Finding the biaxial strain in the (001) plane at which Sn (I4_1/amd) reaches a chosen mean nearest-neighbour distance

Calculations with PBE+D3(BJ) in Quantum ESPRESSO 7.5 are used to find out which biaxial strain in the (001) plane brings the mean nearest-neighbour distance of Sn (I4_1/amd) to 3.0591 Å, to within 0.0040 Å. Calculations can only be carried out at the following settings: -1, 0, +1 and +2 %.

A first run is made at -1 %, and it gives 3.0033 Å.

At this stage the value is too low. Since stretching a crystal usually moves its atoms apart, the search moved to +1 %, and the calculation there gave 3.0575 Å. This result is close enough to the target of 3.0591 Å, and the search stops after two runs.